The question here is which of 11 films that contain tungsten has a surface energy of 2.33 J/m², to within 0.08 J/m². I calculated the surface energy of the candidates one after another with PBEsol, using VASP.

The mean nearest-neighbour distance of every candidate is known from earlier calculations and is given in the following table.

| candidate | crystal structure | film | mean nearest-neighbour distance (Å) |
|---|---|---|---|
| IrWO4(001) | P2_1/c | 5.2 Å | 1.8831 |
| VW2(001) | Fmmm | 13.0 Å | 2.5862 |
| TiWN2(11-20) | P-6m2 | 5.7 Å | 2.0416 |
| VW2CN2(010) | Amm2 | 4.3 Å | 2.0395 |
| WMo3N2(100) | Imm2 | 6.3 Å | 2.0624 |
| WMo2Si6(001) | C222 | 19.7 Å | 2.5190 |
| WMoSi2Ge2(110) | C2/m | 12.0 Å | 2.5794 |
| Sr2MgWO6(100) | I4/m | 11.1 Å | 2.0040 |
| TaWMo(010) | Fmm2 | 4.5 Å | 2.6008 |
| W2Mo3(010) | Fmmm | 6.7 Å | 2.6552 |
| WMoN2(100) | Imm2 | 4.3 Å | 2.0768 |

For films that contain tungsten, previous results indicate that the surface energy is mostly higher when the mean nearest-neighbour distance is larger. This guided my selection.

My first calculation was for W2Mo3(010), giving 3.39 J/m².

That is too high. Moving to a smaller mean nearest-neighbour distance, I calculated WMoN2(100), whose mean nearest-neighbour distance is 2.0768 Å, and found 2.32 J/m².

This agrees with 2.33 J/m² within the tolerance, so no further candidates needed to be examined.